Tuning the volume per atom of SiSn3C4 (P-43m) through the biaxial strain in the (001) plane

We search for the biaxial strain in the (001) plane that gives SiSn3C4 (P-43m) a volume per atom of 15.096 Å³ within 0.040 Å³. The volume per atom is calculated with PET-OMat-S in UPET 0.3.1. Only the settings -2.4, -1.2, 0, +1.2 and +2.4 % are available for calculation.

Starting at 0 %, the result is 14.709 Å³. The search has so far given a value that is too low. We used the fact that stretching a crystal usually gives it more volume to choose the next setting. That setting is +1.2 %. The result is 14.917 Å³. A linear estimate from the last two runs places the target near +2.2 %. The run at +2.4 %, the nearest available setting, gives 15.122 Å³. The deviation from 15.096 Å³ is within the tolerance. In total, the search took three runs.